### Looking among crystals of space group P4/mmm that contain oxygen for one with the wanted density of states near the Fermi level

Using WC in GPAW 26.7.0, the density of states near the Fermi level of 11 crystals of space group P4/mmm that contain oxygen is calculated one at a time until one comes to 0.437 states/eV per atom, within 0.009 states/eV per atom. I should mention that the geometries were relaxed with r2SCAN before these calculations were done.

Below, each candidate is listed with its mean atomic mass, which was known beforehand.

| candidate | mean atomic mass (u) |
|---|---|
| La2AlFeO6 | 46 |
| Hf2AlInO6 | 59 |
| SrCaRu2O6 | 43 |
| La2AlBiO6 | 61 |
| Sr2TaRuO6 | 55 |
| NaLaPb2O6 | 67 |
| SrLuFe2O5 | 50 |
| SrYFe2O5 | 41 |
| Ba2TiNbO6 | 51 |
| Ba2NbFeO6 | 52 |
| NbFePb2O6 | 66 |

In earlier results for crystals of space group P4/mmm that contain oxygen, the ones with a higher mean atomic mass were mostly the ones whose density of states near the Fermi level was lower, and that guided the order of the search.

The first candidate was La2AlFeO6, with a density of states near the Fermi level of 0.334 states/eV per atom.

The value is too low, so the next choice was SrYFe2O5, whose mean atomic mass is lower at 41 u. It came out at 0.434 states/eV per atom.

Since that is close enough to 0.437 states/eV per atom, this crystal is the one the search was meant to find, and the search ends after two runs.